**Adjusting the strain along [1-100] under uniaxial stress to set the density of Ca3AsPO8 (R3m)**

To determine at which strain along [1-100] under uniaxial stress the density of Ca3AsPO8 (R3m) comes to 3.755 g/cm³ (within 0.004 g/cm³), we performed a series of PET-OMat-S+D3(BJ) calculations with UPET. Runs can be carried out only at -2.4, -1.2, 0, +1.2 and +2.4 %, with no intermediate settings.

We began at 0 %, which yields 3.728 g/cm³. With the current value too low, the choice of the next setting follows from the fact that stretching a crystal usually lowers its density. Accordingly, −2.4 % is calculated next and yields 3.768 g/cm³. From a straight line through the last two points, the target should lie at roughly −1.6 %. The run at −1.2 %, the nearest setting available, yields 3.748 g/cm³. Neither −2.4 % nor −1.2 %, which are adjacent among the available settings, brings the result within the tolerance, even though the target of 3.755 g/cm³ lies between their results. The closest is −1.2 %, with 3.748 g/cm³. On a straight line between the two results, the target would be reached at about −1.6 %.